**A search of crystals that contain aluminium for a given mean nearest-neighbour distance**

We look for a mean nearest-neighbour distance of 2.681 Å, within 0.030 Å, among 12 crystals that contain aluminium. Each candidate gets its own r2SCAN+rVV10 calculation in VASP 6.6.1. Already known for all candidates is the mean atomic mass, listed here:

<table>
<tr><th>candidate</th><th>mean atomic mass (u)</th></tr>
<tr><td>Al4Se3S (P3m1)</td><td>47.11</td></tr>
<tr><td>Al3PSeS2 (Cm)</td><td>36.43</td></tr>
<tr><td>ScAl4GaN6 (P3m1)</td><td>25.55</td></tr>
<tr><td>Al2GaP2N (P3m1)</td><td>33.27</td></tr>
<tr><td>ScAlInN3 (P3m1)</td><td>38.13</td></tr>
<tr><td>AlPb3 (Cu3Au type)</td><td>162.15</td></tr>
<tr><td>ScAlN2 (P-4m2)</td><td>24.99</td></tr>
<tr><td>AlInP2 (P-4m2)</td><td>50.94</td></tr>
<tr><td>AlN (wurtzite)</td><td>20.49</td></tr>
<tr><td>AlCuAu2 (I-4m2)</td><td>121.12</td></tr>
<tr><td>VAl3 (I4/mmm)</td><td>32.97</td></tr>
<tr><td>Al2In2AsP3 (Pm)</td><td>56.43</td></tr>
</table>

Earlier results for crystals that contain aluminium show that a higher mean atomic mass mostly goes with a larger mean nearest-neighbour distance. This guides the choice among these candidates.

1. We start with ScAlN2, which gives 1.967 Å.
2. Too low. Next comes AlCuAu2, whose mean atomic mass is higher at 121.12 u. Its result is 2.692 Å.

This crystal meets the target. No further candidates are needed.